We have 10 crystals that contain yttrium and want one with an effective electron mass of 0.33 mₑ, allowing 0.01 mₑ. Calculations with SCAN in VASP are made for one candidate at a time. The crystal structures used here had been relaxed beforehand with PBE. We start from values of band gap that were already calculated for every candidate:

| candidate | band gap (eV) |
|---|---|
| LaYAl2O6 (R32) | 5.14 |
| LuYAl2O6 (R3) | 5.96 |
| YGaN2 (Pmc2_1) | 1.47 |
| Y3ScAl6In2N12 (P31m) | 2.21 |
| Y2Sc3AlN6 (Cm) | 0.70 |
| Y2Sc3GaN6 (Cm) | 0.87 |
| LaYGa2O6 (R32) | 4.10 |
| YAl3P2N2 (Cm) | 1.09 |
| LaYAl2O6 (P-3m1) | 3.94 |
| YSc2N3 (P-3m1) | 0.37 |

Among crystals that contain yttrium, a larger band gap has mostly gone together with a larger effective electron mass in earlier results, and this guides our choice. Our first candidate, YSc2N3, has an effective electron mass of 0.23 mₑ. This is too low, so we turn to a crystal with a larger band gap: YAl3P2N2, whose band gap is 1.09 eV. It gives 0.37 mₑ. By a straight-line estimate, we want a band gap of about 0.88 eV. The remaining candidate closest to this is Y2Sc3GaN6, at 0.87 eV, and it gives 0.31 mₑ. With three runs completed, the search has found nothing, and it is worth seeing why it stops. The rule guiding the search, applied to the results so far, calls for a band gap between 0.87 eV and 1.09 eV when aiming at 0.33 mₑ. No untried candidate falls between those values. The closest we came was 0.31 mₑ, for Y2Sc3GaN6.